We want the biaxial strain in the (001) plane that brings the density of MnFeCo2Ni2Pt2 (P4/mmm) to 12.10 g/cm³, to within 0.01 g/cm³. Calculations with PET-OMat-S in UPET are used to find it. Runs are limited to -1.2, 0, +1.2 and +2.4 %, and no other setting can be chosen.

At 0 %, the first calculation gives 12.23 g/cm³.

The current value is too high. Since stretching a crystal usually lowers its density, the next setting has to lie on the side that corrects this, which is +1.2 %. It gives 12.17 g/cm³.

A linear estimate based on the last two runs points to about +2.6 %. At +2.4 %, the closest setting available, we obtain 12.10 g/cm³.

This meets the target within the tolerance, and the search is complete after three runs.